Screening crystals of two elements by formation energy

The question now is which of 11 crystals of two elements has a formation energy of -0.6724 eV/atom, to within 0.1000 eV/atom. I calculate the formation energy with MACE-MPA-0+D3(BJ) in MACE, one candidate at a time.

For every candidate the mean atomic mass is known in advance, as the following table shows.

| candidate | structure | mean atomic mass (u) |
|---|---|---|
| SiO2 | P3_221 | 20.03 |
| SiO2 | P3_121 | 20.03 |
| AgCl | P6_3/mmc | 71.66 |
| Ga2O3 | R-3c | 37.49 |
| In2Se3 | P6_1 | 93.31 |
| ZnO | zinc blende | 40.69 |
| GaSe | P6_3mc | 74.35 |
| Sb2Te3 | Pnma | 125.26 |
| GeO2 | P6_422 | 34.88 |
| SbI3 | R-3 | 125.62 |
| SiC | P6_3mc | 20.05 |

Earlier results for crystals of two elements show that those with a higher mean atomic mass mostly have a higher formation energy. I use this to guide my choice.

Starting with In2Se3, I get -0.5311 eV/atom.

Too high, then. I move to GaSe, whose mean atomic mass is lower at 74.35 u, and get -0.6037 eV/atom.

That meets the target -0.6724 eV/atom within the tolerance, so the search ends with this crystal.